Which of 12 crystals of two elements has a Debye temperature of 382 K, within 30 K? To find out, the Debye temperature is calculated with PET-OMat-S in UPET, one candidate at a time. The table shows the volume per atom for every candidate, taken from earlier calculations.

```
candidate,structure,volume per atom (Å³)
FeCo3,Cu3Au type,11.1
Si3C5,P-43m,9.3
SiSn2,P3m1,30.8
YMg,P-6m2,28.5
SiC,C2/m,11.0
As3N5,Imm2,11.8
Co4N,Pm-3m,10.3
Co3Ge2,P-6m2,13.0
Co3Ru,Cu3Au type,11.5
SiSn,P6_3mc,28.0
AlSb,Pa-3,27.5
TaNb3,Fm-3m,18.3
```

A pattern from earlier results for crystals of two elements helps here: those whose volume per atom is larger mostly have a Debye temperature that is lower.

1. First up is YMg, which gives 236 K.
2. Since the result is too low, the search turns to SiSn, whose volume per atom is smaller at 28.0 Å³. Its result is 307 K.
3. The result lies below the target. We move to a crystal with a smaller volume per atom, AlSb (27.5 Å³), and get 253 K.
4. The result for AlSb moved away from the target, against the rule of thumb, so volume per atom is not all that counts. The search continues. Since the result is too low, the search turns to TaNb3, whose volume per atom is smaller at 18.3 Å³. Its result is 131 K.
5. With TaNb3, the result drifts away from the target instead of toward it, so factors besides volume per atom play a part. The search moves on. Since the result is too low, the search turns to As3N5, whose volume per atom is smaller at 11.8 Å³. Its result is 516 K.
6. A linear estimate from the last two results points to a volume per atom near 14.1 Å³. The closest remaining candidate is Co3Ge2, with 13.0 Å³, and its result is 378 K.

That matches the target of 382 K within the tolerance, so the search ends with this crystal.